Workflow record: lattice parameter b of Ta3Nb4N7 (C2/m) controlled by pressure

For Ta3Nb4N7 (C2/m), the pressure was sought at which the lattice parameter b equalled 3.0835 Å to within 0.0008 Å. The runs used PBEsol in VASP. The workflow allowed runs at 0, 1.5, 3 and 6 GPa and at no other settings.

A first calculation was made at 0 GPa. The result was 3.0910 Å.

The run left the value too high. As pressure usually shortens the lattice parameters, the setting was moved to 3 GPa, and the result was 3.0834 Å.

This met the tolerance, and no further runs were needed. In total, two runs were made.

By interpolation, 3.0835 Å exactly would lie at about 2.96 GPa.